Task: find the pressure at which the maximum zone-centre phonon frequency without LO shift of Sn3Te2Se (P-3m1) reaches 150.16 cm⁻¹, within 1.00 cm⁻¹. Calculations use PBEsol in VASP 6.6.1. Results can be obtained only for 0, 2, 4 and 8 GPa.

Run 1 at 0 GPa gives 142.22 cm⁻¹. Run one was made at an extreme setting and came out too low. That leaves settings on one side only. 4 GPa is next, with a result of 156.16 cm⁻¹. The last two points, joined by a straight line, hit the target near 2.3 GPa. Next run: 2 GPa. Result: 149.51 cm⁻¹. The target was 150.16 cm⁻¹. This result is within the tolerance, so the search stops.

The runs above are summarized in the table below, oldest first.

```
pressure (GPa)  max. phonon at Γ, no LO shift (cm⁻¹)
0                                             142.22
4                                             156.16
2                                             149.51
```